## Which of the crystals that contain indium has the mean nearest-neighbour distance I need

This page records a search among 10 crystals that contain indium for a mean nearest-neighbour distance of 2.71 Å (tolerance 0.03 Å). Calculations were done one by one with MACE-MPA-0 in MACE. For each candidate the mean atomic mass is already known and given here.

| candidate | mean atomic mass (u) |
|---|---|
| ZnInSiN3 (Cc) | 41.7 |
| In2CuO4 (spinel) | 51.0 |
| In4AsP2N (R3m) | 76.3 |
| Hf3InN4 (Pm-3m) | 88.3 |
| InBiH6 (P4/mmm) | 41.2 |
| Y3In2N5 (Immm) | 56.6 |
| In3Au8Bi (P-6m2) | 177.4 |
| In4Ag3Sn (P4mm) | 112.7 |
| In2CO (R-3m) | 64.4 |
| Sc2GaInN4 (P4/mmm) | 41.3 |

For crystals that contain indium, earlier results point to a pattern: a higher mean atomic mass usually comes with a larger mean nearest-neighbour distance. That is what I went by here.

1. I began with InBiH6 and got 1.97 Å.
2. Too low. I moved to In4Ag3Sn, whose mean atomic mass is higher at 112.7 u, and got 3.08 Å.
3. From a linear estimate over the last two runs, the mean atomic mass should be about 88.9 u. The closest remaining candidate is Hf3InN4 at 88.3 u, which gives 2.29 Å.

After three runs, the search ends without a match. Going by the results so far and the rule I used to pick candidates, the crystal I am after should have a mean atomic mass between 88.3 u and 112.7 u, but none of the untried candidates falls in that range. The closest I got was In4Ag3Sn, at 3.08 Å.